At which share of Cd replaced by Hg does the lattice parameter c of CdSe (wurtzite) come to 7.0097 Å, within 0.0020 Å? We find out with Stillinger-Weber in LAMMPS. We can run the calculation only at 0, 25, 50, 75 and 100 %.

At 50 % the calculation gives 7.0054 Å. We fall short of the target. A second run at 75 % shows the direction. It gives 7.0162 Å. The search ends without a match. Results for 50 % and 75 % bracket the target of 7.0097 Å, but both miss the tolerance. We report 50 % as the closest, at 7.0054 Å. Linear interpolation puts the target near 60 %.